Here we search for one setting. What biaxial strain in the (001) plane brings the density of Ni8Si5Ge3 (Pm) to 7.04 g/cm³? We accept any result within 0.01 g/cm³. The runs use the unnamed code with PBEsol. Keep in mind that we cannot pick any setting we like. Runs exist for -2.25, -1.5, -0.75 and 0 % and nothing else.

We begin with a run at 0 %. It returns 6.99 g/cm³.

Physics tells us that stretching a crystal usually lowers its density. The value is too low, so we step to -1.5 %. The result is 7.09 g/cm³.

Fit a straight line to the last two points. The target falls at roughly -0.75 %. So we run at -0.75 %, the nearest setting. We get 7.04 g/cm³.

The result lies within the tolerance. The search is over after three runs.